Locating a prescribed Debye temperature within crystals of two elements

We seek, among 10 crystals of two elements, a crystal whose Debye temperature is 298.1 K, to within 7.0 K. Candidates are calculated one after another with EAM in LAMMPS 22 Jul 2025.

The table below lists the mean nearest-neighbour distance of each candidate, as known from earlier calculations.

```
candidate    structure  mean nearest-neighbour distance (Å)
FeNi2             Pmmm                                2.440
Al4Ni3            C2/m                                2.396
AlMo2         fluorite                                2.627
Pd5Pt3          I4/mmm                                2.743
ZrMo2      cubic Laves                                2.831
Ni3Pd5            Cmm2                                2.621
Ni3Pd       Cu3Au type                                2.571
FePd5               Cm                                2.682
Ni3Cu       Cu3Au type                                2.506
CoPt         NiAs type                                2.609
```

Among crystals of two elements, a larger mean nearest-neighbour distance has in earlier results mostly gone together with a lower Debye temperature. The search draws on this tendency.

A first calculation for Al4Ni3 gives a Debye temperature of 410.4 K.

The value lies above the target. A larger mean nearest-neighbour distance is called for, and Ni3Pd, at 2.571 Å, gives 368.9 K.

Since the value is too high, the next candidate should have a larger mean nearest-neighbour distance. For FePd5 (2.682 Å), the result is 297.1 K.

This meets the target of 298.1 K within the tolerance. The crystal sought has been found after three runs.